Goal: find the biaxial strain in the (0001) plane that gives ScAl2Ga3N6 (P31m) a minimum direct gap of 2.90 eV, to within 0.02 eV. Method: PBE in VASP. The crystal structures were relaxed beforehand with PBEsol. Only -0.5, 0, +0.5 and +1 % can be used as settings.

The search begins at 0 %, where the value is 2.79 eV.

Too low. With one point the direction is unclear. A second run at −0.5 % gives 2.90 eV. This meets the target of 2.90 eV. The search took two runs.